The target is a mean nearest-neighbour distance of 2.820 Å for HgTe (zinc blende), with a tolerance of 0.001 Å. The setting to be varied is the share of Hg replaced by Cd. All runs use PBEsol in GPAW 26.7.0. Runs are possible at 0, 25, 50, 75 and 100 %, and at no other setting.

The first run, at 25 %, gives 2.810 Å. So far the value is too low. To learn which way to go, we calculate at 50 % as well. This gives 2.807 Å. The result moved further from the target. The next setting, 0 %, lies on the other side. There the value is 2.820 Å. That value falls within the tolerance, and the search stops here.